Calculations with PBE in GPAW 26.7.0 were used to determine the share of Rh replaced by Cu at which the lattice parameter a of Rh (fcc) reaches 3.805 Å, within 0.007 Å. No settings other than 0, 25, 50 and 75 % were considered in the calculations.

The first run, at 75 %, gives 3.706 Å.

The extreme setting used first gave too low a value. Consequently, only the settings on one side were left to be tried, and the run with 25 % followed, yielding 3.806 Å. The target 3.805 Å is thereby reached within the tolerance, and no further runs were made.